Finding the pressure that gives TiFe (CsCl type) a chosen density

What pressure gives TiFe (CsCl type) a density of 6.733 g/cm³, within 0.010 g/cm³? PW91 calculations in VASP provide the answer. Calculations are available only at 0, 2, 4 and 8 GPa.

Starting at 4 GPa, the value is 6.841 g/cm³. So far the result is too high, and pressure raises the density. The search therefore continues with 2 GPa, giving 6.774 g/cm³. A linear estimate from the last two runs puts the target near 0.8 GPa. The closest available setting is 0 GPa, which gives 6.705 g/cm³. The neighbouring settings 0 GPa and 2 GPa bracket the target of 6.733 g/cm³, but neither result lies within the tolerance. The closest is 0 GPa, with 6.705 g/cm³. A straight line between the two results reaches the target at about 0.8 GPa.